## Picking one of the crystals of four elements by its effective electron mass

Among 11 crystals of four elements, which one comes to an effective electron mass of 0.26 mₑ, within 0.02 mₑ? To find out, PBEsol+D3(BJ) calculations are run in SIESTA, one crystal at a time.

From previous calculations, the minimum direct gaps of the candidates are:

```
candidate    structure  minimum direct gap (eV)
BaCdC2O6          R-3m                     2.73
AlBSbP            P3m1                     1.26
LuAlGa2O6           Cm                     2.75
SrCdS2O8          Amm2                     3.41
Zn2CdHgS4         P3m1                     0.80
Mg6Cd2SeS7          Cm                     2.44
Mg3BeHg3Te7        R3m                     0.56
Mg2HgTe2Se       I-4m2                     1.01
CsLiSnN2         P-4m2                     0.88
Cs2InBiF6        Fm-3m                     1.58
SrCa2P2O8         R-3m                     5.40
```

For crystals of four elements, earlier results suggest that minimum direct gap and effective electron mass rise together: a larger minimum direct gap usually means a larger effective electron mass. This is how the candidates are chosen.

The search begins with Cs2InBiF6, whose effective electron mass is 0.38 mₑ.

Since the value lies above the target, we take Mg2HgTe2Se, whose minimum direct gap is smaller at 1.01 eV. Its result is 0.10 mₑ.

A straight line through the last two results puts the target at a minimum direct gap of about 1.34 eV. Of the crystals left, AlBSbP comes nearest, at 1.26 eV, and gives 0.26 mₑ.

Since this lies within the tolerance, the search ends with this crystal.